# Tuning the lattice parameter a of ScRu (CsCl type) by pressure

The study seeks the pressure at which ScRu (CsCl type) has a lattice parameter a of 3.101 Å, within 0.004 Å. We run PBEsol in VASP 6.6.1 to find it. Runs are available at 0, 4, 8, 12 and 16 GPa and at no other setting.

We start at 0 GPa and obtain 3.169 Å.

With the value too high, the study turns to the side that the physics favours, because pressure usually shortens the lattice parameters. It runs 4 GPa and obtains 3.144 Å.

The linear estimate from the last two runs points to about 10.9 GPa, so we run at 12 GPa, the closest available setting. It yields 3.099 Å.

With this the search reaches 3.101 Å within the tolerance and stops.